For AlCu (C2/m) we search for the biaxial strain in the (001) plane that gives an in-plane stress of 3.72 GPa within 0.60 GPa. Each run is an EAM calculation in LAMMPS. Only -2.4, -1.2, +1.2 and +2.4 % are available as settings for a run.

Our first setting is −1.2 %. It gives −3.16 GPa.

Our last value was too low, and since more stretching needs more tensile stress, we know where to look next. The run at +1.2 % gives 3.40 GPa. That is within the tolerance, so the search ends here.